Finding the strain along the line at right angles to a shortest lattice vector under uniaxial stress at which InS (single layer) reaches a target electron affinity

To find the strain along the line at right angles to a shortest lattice vector under uniaxial stress that gives InS (single layer) an electron affinity of 4.627 eV (within 0.005 eV), I ran a series of PBE calculations in VASP 6.6.1. Runs can be set up at -1.5, -0.75, 0, +0.75 and +1.5 %, but not at any setting other than these.

A first run at 0 % comes out at 4.665 eV.

Since the result is too high and a single run cannot tell the direction, I checked -0.75 % as well. The result there is 4.638 eV.

Still short of the target, though moving the right way, so I continued to -1.5 %, which gives 4.613 eV.

No setting hits the target. The target of 4.627 eV lies between the results for -1.5 % and -0.75 %, which are neighbouring settings, but neither result is within tolerance. The closest is -0.75 %, with 4.638 eV. A straight line between the two results reaches the target at about -1.08 %.